**A worked example: the density of PdTe2 (CdI2 type) as a function of the biaxial strain in the (0001) plane**

The task: find the biaxial strain in the (0001) plane at which PdTe2 (CdI2 type) has a density of 8.370 g/cm³, give or take 0.010 g/cm³. Calculations with PBEsol, run in GPAW 26.7.0, will answer it. Before you choose, check which settings are available. The calculations exist only for -1, 0, +1 and +2 %.

As a first run, we take -1 %. This gives 8.500 g/cm³. So far the value is too high. Since stretching a crystal usually lowers its density, the next setting should lie on the side this points to, so we try +1 %. It gives 8.365 g/cm³. Here the result matches the target of 8.370 g/cm³ within the tolerance, and the search ends. By interpolating between the runs, we estimate that exactly 8.370 g/cm³ is reached at about +0.93 %.